We have 12 crystals that contain germanium and want the one whose minimum direct gap is 3.156 eV, give or take 0.090 eV. Each candidate is calculated separately with PBEsol in VASP. Here are the candidates with their mean atomic mass, which is known beforehand.

| candidate | structure | mean atomic mass (u) |
|---|---|---|
| Hf2GeSnO8 | Cm | 56.36 |
| Hf3Ge3N8 | C2 | 61.82 |
| MgCdGe2O6 | Pmn2_1 | 37.80 |
| MgAl4GeN6 | Cm | 24.08 |
| SiGe5C6 | P31m | 38.61 |
| La2MgGeO6 | P4/mmm | 47.07 |
| GeSe | wurtzite | 75.80 |
| SiGeO4 | I4_1/amd | 27.45 |
| Hf2TiGeO8 | Cm | 50.46 |
| Ba3GeO4 | Pm-3m | 68.58 |
| K2GeF6 | P-3m1 | 29.42 |
| HfTiGe2O8 | C222 | 41.63 |

What helps in picking candidates is that, for crystals that contain germanium, earlier results mostly pair a higher mean atomic mass with a smaller minimum direct gap.

Starting with K2GeF6, the result is 6.046 eV. That is too high, so the next candidate should have a higher mean atomic mass: Hf3Ge3N8, with 61.82 u. It gives 1.678 eV. Fitting a straight line to the last two results gives a mean atomic mass of about 50.86 u. The remaining candidate closest to that is Hf2TiGeO8 (50.46 u), and it comes out at 3.101 eV. So this crystal is the one, found after three runs.